# Finding the strain along [1-100] under uniaxial stress that gives TiMn2 (P6_3/mmc) a chosen volume per atom

Our task concerns TiMn2 (P6_3/mmc). We look for the strain along [1-100] under uniaxial stress at which its volume per atom is 12.123 Å³, within 0.008 Å³. The calculations use PBEsol and run in VASP. Only the following settings can be chosen for a run: -3, -1.5, 0, +1.5 and +3 %.

We begin at +3 %. The first run gives 12.252 Å³.

The current value is too high. Here the physics helps, since stretching a crystal usually gives it more volume. The next setting is therefore +1.5 %. It gives 12.207 Å³.

Let us use a straight line through the last two results. It suggests about -1.3 %. The closest setting we can run is -1.5 %. The result there is 12.124 Å³.

This result is within the tolerance. No more runs are needed.